This study addressed the pressure required for a mean nearest-neighbour distance of 3.53 Å in CsCl (rock salt), within 0.01 Å. The mean nearest-neighbour distance was calculated with PBE using GPAW 26.7.0. Only the settings 0, 2, 4 and 6 GPa were available for the calculations.

The search began at 6 GPa, which gave 3.25 Å.
It is known that pressure usually brings the atoms closer together. As the current value was too low, 2 GPa was tried next and yielded 3.40 Å.
Drawing a straight line through the last two points gave an estimate of about -1.5 GPa. The nearest available setting was 0 GPa, which gave 3.53 Å.
This value fell within the tolerance, so the search was concluded after three runs.